One of 12 crystals of two elements is wanted whose maximum zone-centre phonon frequency without LO shift is 404.1 cm⁻¹ within 30.0 cm⁻¹. The maximum zone-centre phonon frequency without LO shift comes from LDA runs in VASP, one crystal per run. For every candidate, the volume per atom is already available from previous calculations and is listed below.

```
candidate,structure,volume per atom (Å³)
Mg2Si,antifluorite,20.5
GaP,R-3m,19.7
GeO2,I4_1/amd,10.3
FeS2,Pnnm,12.8
AlRu,CsCl type,12.9
MoSe2,P6_3/mmc,19.5
CuH,wurtzite,7.5
Ce3Ga,Cu3Au type,22.4
AlRu,P2_13,13.5
PbSe,rock salt,27.7
VW,Cmmm,14.0
ScPt3,Cu3Au type,15.2
```

In earlier results for crystals of two elements, volumes per atom and maximum zone-centre phonon frequencies without LO shift mostly move in opposite directions: a larger volume per atom, a lower maximum zone-centre phonon frequency without LO shift. The selection follows this trend. First run: GeO2, giving 823.6 cm⁻¹. The result is above the target. We move to a larger volume per atom and take MoSe2 (19.5 Å³), which gives 356.0 cm⁻¹. Below the target. Next is ScPt3, whose volume per atom is smaller at 15.2 Å³, with a result of 238.4 cm⁻¹. ScPt3 gives a result further from the target than its volume per atom would suggest. The volume per atom is not all that counts, and the search goes on. Since that is too low, FeS2, with a smaller volume per atom of 12.8 Å³, is next. Result: 493.9 cm⁻¹. A straight line through the last two results gives a target volume per atom of about 13.6 Å³. AlRu (P2_13), at 13.5 Å³, is the closest one left and yields 412.9 cm⁻¹. After five runs, AlRu (P2_13) gives 412.9 cm⁻¹, which meets the target.